We want to find the pressure at which CuAgCl2 (P-4m2) has a change in volume per atom of −6.7 %, to within 0.3 %. The calculations are done with PBEsol in GPAW. Keep in mind that calculations are possible at 1, 2, 3 and 4 GPa and at no other settings.

The starting point is 2 GPa, with a result of −4.5 %.

Too high. To learn the direction, we make a second run at 3 GPa, which yields −6.7 %. The target is reached within the tolerance after two runs, and the search is complete.